## Looking for a target Young's modulus among crystals of space group R3m that contain nitrogen

The question here is which of 10 crystals of space group R3m that contain nitrogen has a Young's modulus of 285 GPa, within 9 GPa. We calculate the Young's modulus for one candidate at a time with PET-OMat-S in UPET. Here is the formation energy of each candidate, taken from earlier calculations.

```
candidate    formation energy (eV/atom)
AlBAsN                            -0.58
YGaIn3N5                          -0.32
Hf2TiNb2N5                        -1.47
Al2In3Sb4N                         0.09
AlGa4P3N2                         -0.34
Hf2TaNbC2N2                       -1.15
Al5Ga2N7                          -1.18
Y5Ga2N7                           -1.12
YSc3GaN5                          -1.49
Al2GaB2N5                         -0.84
```

Among crystals of space group R3m that contain nitrogen, a higher formation energy has mostly gone together with a lower Young's modulus in earlier results, which helps guide the choice here.

We start with Hf2TaNbC2N2, which gives 376 GPa.

To bring the value down, we choose a crystal with a higher formation energy, namely Al2GaB2N5 (-0.84 eV/atom). The result is 284 GPa.

This crystal meets the target of 285 GPa within the tolerance, and the search ends.